Tuning the volume per atom of AlIn2SbAs2 (P3m1) by pressure

This section determines the pressure for which the volume per atom of AlIn2SbAs2 (P3m1) is 27.457 Å³ within 0.070 Å³. All runs use PBEsol in VASP 6.6.1. Runs are available at 0, 1, 2 and 3 GPa and at no intermediate or further settings.

The run at 1 GPa is the first and gives 27.963 Å³. Because pressure lowers the volume per atom, a value that is too high indicates which side to search. The next setting was 3 GPa, and the result was 27.081 Å³. A linear estimate from the last two results gives about 2.1 GPa. The closest setting that can be used is 2 GPa, and it gives 27.502 Å³. Since this is close enough to 27.457 Å³, the search is complete.